## Finding the pressure that gives VHgPb3P4 (P-43m) a chosen mean nearest-neighbour distance

Using PET-MAD-S 1.6 in UPET, we look for the pressure that brings the mean nearest-neighbour distance of VHgPb3P4 (P-43m) to 2.472 Å, within 0.004 Å. The runs are restricted to 0, 2, 4, 6 and 8 GPa. No other settings can be used.

Starting at 0 GPa, the result is 2.564 Å.

The value so far is too high. Since pressure usually brings the atoms closer together, the next run moves to 4 GPa, which gives 2.514 Å.

From a straight line through the last two runs, the target should lie near 7.4 GPa. A run at 8 GPa, the nearest setting on offer, gives 2.474 Å.

That is within the tolerance, and the search is complete.

Here is the full list of runs from this section, in the order they were run.

```
pressure (GPa)  mean nearest-neighbour distance (Å)
0                                             2.564
4                                             2.514
8                                             2.474
```